## A screen of crystals of the CdI2 type by density of states near the Fermi level

Out of 13 crystals of the CdI2 type, which one has a density of states near the Fermi level of 0.33 states/eV per atom (within 0.03 states/eV per atom)? To find out, we calculated the density of states near the Fermi level for the candidates one after the other, using WC in SIESTA.

From earlier calculations we already know the volume per atom for every candidate. These values are shown here:

```
candidate  volume per atom (Å³)
Al2Cu                    14.336
Al2Ga                    16.622
In2Cu                    20.252
Mo2C                     12.367
MnCo2                    10.070
CaSi2                    21.064
Fe2Ni                    11.066
SrSi2                    23.093
MgSi2                    19.383
GaIn2                    23.874
BaSi2                    24.931
BaGe2                    27.596
Al2In                    19.772
```

To pick candidates, we used a trend from earlier results for crystals of the CdI2 type. There, a larger volume per atom mostly comes with a lower density of states near the Fermi level.

For Al2In, our first candidate, we get a density of states near the Fermi level of 0.43 states/eV per atom. Since this is too high, the next candidate should have a larger volume per atom. We chose CaSi2 (21.064 Å³) and got 0.20 states/eV per atom. The linear estimate from the last two results is a volume per atom of about 20.334 Å³. We chose In2Cu, the nearest of those left at 20.252 Å³, and got 0.34 states/eV per atom. That is close enough, so this is the one.